Using HSE06 in VASP 6.6.1, we calculate the ionisation energy of 16 films that contain phosphorus one by one until one comes within 0.080 eV of 5.351 eV. Before these calculations, all structures were relaxed with PBEsol.

Earlier calculations give the band gap for each candidate:

| candidate | crystal structure | film | band gap (eV) |
|---|---|---|---|
| Ga2SbP(110) | – | 8 Å, Sb at the surface | 0.7 |
| NaLi5P2(11-20) | P3m1 | 4.3 Å | 1.2 |
| Al5InP6(010) | Cm | 17.6 Å | 1.8 |
| AlGaInP3(11-20) | P3m1 | 4.0 Å | 2.7 |
| Al3As2P(100) | I-4m2 | 6.0 Å | 0.9 |
| Al3AsP2(100) | – | 8 Å, As at the surface | 2.0 |
| AlGa2In2P5(010) | Imm2 | 6.0 Å | 0.8 |
| GaInAsP(11-20) | R3m | 4.1 Å | 2.4 |
| Cd2Si2SbP3(11-20) | – | 8 Å, Sb at the surface | 1.0 |
| GaInSbP(11-20) | P3m1 | 8.4 Å | 1.7 |
| AlInSbP(11-20) | P3m1 | 8.5 Å | 2.0 |
| AlP(110) | zinc blende | 3.9 Å | 3.0 |
| Zn7Al7As2P5S7(11-20) | – | 13 Å, As at the surface | 2.5 |
| Al3GaSb3P(010) | Cm | 8.5 Å | 1.4 |
| Al4AsP3(010) | Cm | 9.8 Å | 1.6 |
| Al2In2PN3(010) | Cm | 3.5 Å | 3.0 |

The choice is guided by a trend seen in earlier results for films that contain phosphorus: the ones with a larger band gap mostly have a higher ionisation energy.

We start with AlInSbP(11-20), which gives 5.528 eV. That is too high. The next candidate, GaInSbP(11-20), has a smaller band gap (1.7 eV) and gives 5.336 eV. This is close enough to the target of 5.351 eV, so the search ends with this crystal after two runs.